At which strain along [001] under uniaxial stress does the volume per atom of Ca3Cu2Cl2O4 (I4/mmm) reach 15.33 Å³, within 0.03 Å³? I answer this with PBE calculations in VASP. Runs are available at -2.4, -1.2, 0, +1.2 and +2.4 % and at no other settings.

Starting at 0 %, I get 15.01 Å³.

The value so far is too low. Since stretching a crystal usually gives it more volume, I moved to +1.2 %, which gives 15.16 Å³.

The linear estimate from the last two runs is about +2.6 %. I run the closest setting, +2.4 %, and get 15.31 Å³.

That is within the tolerance, so the search ends here.

Table of runs, in order of execution:

```
strain (%)  volume per atom (Å³)
0                          15.01
1.2                        15.16
2.4                        15.31
```